Reaching a set density in LaSb (rock salt) by adjusting the biaxial strain in the (001) plane

This section searches for the biaxial strain in the (001) plane at which LaSb (rock salt) has a density of 6.07 g/cm³, within 0.01 g/cm³. The runs use PBE in VASP 6.6.1. Results are available for 0, +0.5, +1 and +1.5 %, and nowhere in between.

At +1.5 %, the starting run gives 6.01 g/cm³. It is known that stretching a crystal usually lowers its density. With the current value too low, the next setting is +1 %, and it gives 6.07 g/cm³. That result is close enough to 6.07 g/cm³, and the search stops after two runs.